At which isotropic strain does the pressure of AlRu (CsCl type) come to 9 GPa, within 1 GPa? The following runs with LDA in the unnamed code settle this. The available settings are -3, -2.5, -1.5, -1, -0.5, +0.5, +1, +1.5, +2, +2.5 and +3 %. Calculations at any other setting cannot be requested.

The search begins with a run at +3 %, which gives -17 GPa.

So far the result is too low, and compressing the lattice raises the pressure. The search therefore moves to +2.5 %, on the side that corrects this, and obtains -14 GPa.

A linear estimate based on the last two runs points to about -1.33 %. At -1.5 %, the closest setting available, we obtain 12 GPa.

Fitting a straight line to the last two runs places the target at about -1.04 %. We take -1 %, the nearest available setting, which yields 7 GPa.

At this point the search has run out of settings to try. The results for -1.5 % and -1 %, which sit next to each other, lie on either side of 9 GPa, but both fall outside the tolerance. We report -1 % as the closest, with 7 GPa, and note that linear interpolation would place the target near -1.20 %.